At what shear strain between [001] and [010] does the mean nearest-neighbour distance of NiPdPtRu (Pmmm) come to 2.6018 Å, within 0.0040 Å? This is answered by calculations with LDA, carried out in SIESTA. The settings covered by the runs are 0, +1.5, +3 and +4.5 %. No other settings can be checked with this data.

Starting at 0 %, the calculation gives 2.6409 Å. The search started at one end of the available settings. That first value is too high, so the remaining candidates all lie on one side, and +3 % comes next. Its result is 2.6092 Å.

Moving further in the same direction, the run at +4.5 % gives 2.5894 Å. The search stops here without a setting that fits. The neighbouring settings +3 % and +4.5 % give results on both sides of 2.6018 Å, but both are outside the tolerance. The closer of the two is +3 %, with 2.6092 Å. A straight line between them suggests about +3.6 % as the point where the target would be met.